Calculations with MACE-MPA-0, run in MACE 0.3.16, can tell us at which biaxial strain in the (111) plane the volume per atom of LaFe4Sb12 (Im-3) comes to 22.83 Å³, within a tolerance of 0.03 Å³. It helps to keep in mind that the calculations cover just 0, +0.75, +1.5 and +2.25 %, and nothing beyond these settings.

We begin at +0.75 %, which gives 22.64 Å³. With the current result too low, physics offers a clear hint: stretching a crystal usually gives it more volume. Following that hint, the search moves to +1.5 %, which gives 22.83 Å³. This result is within the tolerance, which brings the search to an end.